## Selecting a crystal by minimum direct gap from crystals that contain germanium

Candidates come from a set of 10 crystals that contain germanium, and r2SCAN calculations in GPAW give the minimum direct gap of each in turn until one reaches 0.525 eV, within 0.030 eV. The table below collects the formation energy of the candidates from earlier calculations.

| candidate | structure | formation energy (eV/atom) |
|---|---|---|
| Si11Ge | Cm | 0.020 |
| SiGeAs2O | P2_1 | -0.575 |
| K3AuGe4 | Pmmn | -0.313 |
| SiGe2 | C2/c | 0.011 |
| Si5Ge11 | P3m1 | 0.033 |
| Si7Ge | Amm2 | 0.007 |
| Ru4SiGe3 | R3 | -0.365 |
| GeTe | R3m | -0.035 |
| SiGe4Sn | P2_1 | 0.043 |
| Ge2Bi2Se5 | Cm | -0.268 |

Among crystals that contain germanium, a higher formation energy mostly goes with a smaller minimum direct gap, according to earlier results. The search uses this to choose among the candidates.

1. For the first candidate, SiGe2, the calculation yields a minimum direct gap of 0.880 eV.
2. Too high, so we turn to SiGe4Sn, whose formation energy of 0.043 eV/atom is higher. It gives 0.253 eV.
3. Too low, so we turn to Si11Ge, whose formation energy of 0.020 eV/atom is lower. It gives 0.849 eV.
4. This is too high, so the next candidate has a higher formation energy: Si5Ge11, at 0.033 eV/atom. It gives 0.435 eV.

After four runs, the search stops without a crystal that meets the target of 0.525 eV. The trend in the results and the guiding rule point to formation energy between 0.020 eV/atom and 0.033 eV/atom. No remaining candidate lies in that interval. Si5Ge11 comes closest, with 0.435 eV.